### Determination of the share of Si replaced by Sn required for a target Young's modulus in Si2GeN4 (R3m)

For Si2GeN4 (R3m), the share of Si replaced by Sn required to bring the Young's modulus to 259.7 GPa, within 8.0 GPa, was established by a series of PET-OMat-S calculations with UPET. The search is limited to the values 25, 50, 75 and 100 %, at which calculations can be performed.

A value of 429.1 GPa resulted from the initial run at 25 %.
The first run sat at the edge of the available settings and exceeded the target. The search therefore moved inward to 50 %, where the result was 330.5 GPa.
A straight line through the last two runs reaches the target at about 68 %. The nearest available setting, 75 %, gave 302.1 GPa.
Since the previous change was insufficient though correct in direction, the next run was made further on, at 100 %, yielding 264.9 GPa.
This is within the tolerance, and the search was therefore ended.

For reference, the runs discussed above are tabulated below in the order in which they were made.

<table>
<tr><th>share replaced (%)</th><th>Young's modulus (GPa)</th></tr>
<tr><td>25</td><td>429.1</td></tr>
<tr><td>50</td><td>330.5</td></tr>
<tr><td>75</td><td>302.1</td></tr>
<tr><td>100</td><td>264.9</td></tr>
</table>